**Crystals that contain gallium screened for a given estimated Vickers hardness**

Among 10 crystals that contain gallium, we looked for a crystal with an estimated Vickers hardness of 15.96 GPa, within 0.30 GPa. Each candidate was calculated separately with PET-OMAD-S in UPET.

For each candidate, the formation energy was available from previous calculations. These values are listed here.

\begin{tabular}{lr}
\hline
candidate & formation energy (eV/atom) \\
\hline
Al2Ga4P3N3 (P3m1) & -0.479 \\
AlGaIn4AsP5 (Cm) & -0.268 \\
Ga2InAs2P (Imm2) & -0.286 \\
AlGa2In2P5 (R3m) & -0.325 \\
Ga4SbAs3 (I-42m) & -0.252 \\
Al2GaInSb4 (P-42m) & -0.099 \\
Al2Ga2InSb4As (C2) & -0.136 \\
Al2GaBP2N2 (Pm) & -0.585 \\
GaAlN2 (I-42d) & -1.043 \\
Al2GaSb2P (Cm) & -0.223 \\
\hline
\end{tabular}

Among crystals that contain gallium, earlier results indicated that the estimated Vickers hardness was mostly lower where the formation energy was higher. The search was guided by this.

1. The first candidate was AlGa2In2P5, whose estimated Vickers hardness came out at 5.49 GPa.
2. That was too low, so a crystal with a lower formation energy came next: Al2GaBP2N2, whose formation energy was -0.585 eV/atom. It gave 11.15 GPa.
3. Because the last result was too low, GaAlN2, with a lower formation energy of -1.043 eV/atom, was calculated next and gave 16.11 GPa.

With this result close enough to 15.96 GPa, the search among the crystals was complete.